I sought the share of B replaced by Ga at which the shear modulus of BP (zinc blende) comes to 162.6 GPa with a tolerance of 6.0 GPa, running PBEsol calculations in VASP at several settings. The available data are limited to the settings 0, 25, 50, 75 and 100 %.

A first calculation at 100 % yields 53.5 GPa. I began at one end of the range of settings, and the result there was too low. All remaining candidates lie on the opposite side, so the second run uses 75 %. It gives 64.7 GPa. The direction was right, the distance too small. Going on to 50 %, I find 84.0 GPa. I continued in the same direction, to 25 %, since the previous step had not gone far enough. The result there is 112.4 GPa. That step was in the right direction but too short. The next run, further on at 0 %, gives 163.5 GPa. This lies within the tolerance of the target, so I end the search here, after five runs. Interpolation between the calculated points places exactly 162.6 GPa at approximately 0.4 %.